Finding the pressure at which TiMoTe2Se2 (Pm) has the lattice parameter a we want

Here is the question. At which pressure does the lattice parameter a of TiMoTe2Se2 (Pm) reach 5.9556 Å, within 0.0020 Å? We answer it with PBE+D3(BJ) calculations in VASP. Nothing between the listed points is computed. The available settings are 0, 0.5, 1 and 1.5 GPa.

First try: 0.5 GPa. That gives 5.9696 Å. Right now we are too high. From physics, pressure usually shortens the lattice parameters. So the next run should use 1.5 GPa. That run gives 5.9451 Å. Use the last two points for a linear estimate. That gives about 1.07 GPa. The available setting nearest to it is 1 GPa, with 5.9569 Å. This is close enough to 5.9556 Å. We are done, after three runs.

Every run described above is in the next table. The rows follow the order of the runs.

```
pressure (GPa)   a (Å)
0.5             5.9696
1.5             5.9451
1               5.9569
```